Runs with PBEsol in VASP are to find the biaxial strain in the (0001) plane at which the volume per atom of Ca3LiMgB3N6 (R-3m) is 12.213 Å³, within 0.030 Å³. Only 0, +1.2, +2.4 and +3.6 % are available as settings.

First run at +3.6 %: 12.414 Å³. Value too high. Because stretching a crystal usually gives it more volume, the search moves to +1.2 %. Result: 12.010 Å³. By a linear estimate the target lies at about +2.4 %. Next run at +2.4 %, the nearest setting: 12.209 Å³. That meets the target of 12.213 Å³ within tolerance after three runs. Search complete.